# Finding the biaxial strain in the (001) plane at which CoCu2SnS4 (Fmm2) reaches a wanted volume per atom

At which biaxial strain in the (001) plane does the volume per atom of CoCu2SnS4 (Fmm2) reach 18.73 Å³, within 0.02 Å³? We answer this with PBEsol calculations in VASP. Runs can be performed at -1, 0, +1 and +2 %, but not at any intermediate setting.

We start at 0 %, which gives 18.62 Å³.

Because stretching a crystal usually gives it more volume, a value that is too low points toward +2 %. That run gives 18.84 Å³.

By a linear estimate the target lies near +1.0 %. The nearest setting we can use is +1 %, which gives 18.73 Å³.

This matches the target of 18.73 Å³ within the tolerance, so the search ends.